**Which value of the biaxial strain in the (100) plane brings NbW2Si3Ge3 (I4mm) to the wanted strain normal to the plane**

I wanted to find the biaxial strain in the (100) plane at which NbW2Si3Ge3 (I4mm) has a strain normal to the plane of -1.471 % (tolerance 0.200 %), so I ran VASP 6.6.1 with r2SCAN at several settings. The settings available to me are -2, -1, +1 and +2 %, and nothing in between.

I began with +1 %, which gave -0.827 %. The value so far was too high. Since a crystal that is stretched in a plane usually gets thinner across it, I knew which side to go to, and the next run at +2 % gave -1.512 %. Close enough to the target, so I stopped here.